For MgCdSn2O6 (R3), we look for the biaxial strain in the (11-20) plane that brings the minimum direct gap to 1.510 eV, within 0.010 eV. Each run uses PBE in CP2K 2026.2. The settings we can actually compute are -2.4, -1.2, 0, +1.2 and +2.4 %, and that is the full list.

Running first at 0 %, we get 1.470 eV. We're below the target, but with a single run we can't tell which direction helps. So we run at +1.2 % and get 1.391 eV.

The last step takes us further off, so we switch sides and run -1.2 %. It gives 1.511 eV. This one lands close enough to 1.510 eV, inside the tolerance, and the search ends.

This table collects the runs described above, in the order we did them.

```
strain (%)  minimum direct gap (eV)
0                             1.470
1.2                           1.391
-1.2                          1.511
```